Suppose we need a crystal with a gap between filled and empty levels of 3.22 eV, within 0.10 eV, from a set of 9 point defects in crystals that contain germanium. Calculations with HSE06 in the unnamed code are done for one candidate after another.

We begin from the distance to the site's neighbours of each candidate, known from earlier calculations and shown in the table below.

```
candidate  crystal structure                      defect  mean distance to neighbours (Å)
GeTe                     R3m  Cd-doped, cell of 32 atoms                             3.08
Ga4GeO8                 C2/m   S-doped, cell of 39 atoms                             2.28
MgGeP2                 I-42d                      10% Ag                             2.50
La2MgGeO6                R-3  Bi-doped, cell of 70 atoms                             2.14
MgGeN2                Pna2_1  In-doped, cell of 32 atoms                             2.11
GeN2                    Pa-3                     12.5% F                             2.07
BaGeB2O6                 R-3                    7.14% Al                             1.77
BeCdGe2P4                I-4  Hg-doped, cell of 40 atoms                             2.50
GeO2                  rutile                      25% Pb                             2.09
```

The choice is guided by a trend seen in earlier results for point defects in crystals that contain germanium: a larger distance to the site's neighbours mostly comes with a smaller gap between filled and empty levels. For Hg-doped BeCdGe2P4, the first candidate, the result is 1.69 eV. Being below the target, this points to a smaller distance to the site's neighbours, so we try Bi-doped La2MgGeO6 at 2.14 Å. It yields 1.36 eV. Contrary to the rule of thumb, Bi-doped La2MgGeO6 takes us further from the target. The distance to the site's neighbours alone does not decide the outcome. Since the result is too low, we move to BaGeB2O6 with 7.14% Al, whose distance to the site's neighbours of 1.77 Å is smaller. Its result is 6.00 eV. A linear estimate from the last two results suggests a distance to the site's neighbours near 1.99 Å. The closest remaining candidate is GeN2 with 12.5% F, at 2.07 Å, which yields 3.28 eV. For GeN2 with 12.5% F we obtain 3.28 eV, which meets the target. The search needed four runs.